For CoIrSi2 (P2_1), which biaxial strain in the (001) plane brings the volume per atom to 12.10 Å³, within 0.02 Å³? We calculate it with PBEsol, using VASP. The available runs are at 0, +1.2, +2.4 and +3.6 % only.

We start at 0 % and get 12.00 Å³. The value so far is too low. Since stretching a crystal usually gives it more volume, the next setting to try is +2.4 %, and it gives 12.25 Å³.

From the last two runs, a straight line gives about +1.0 %. Closest available is +1.2 %, which gives 12.11 Å³. The result matches 12.10 Å³ within the tolerance, which ends the search after three runs.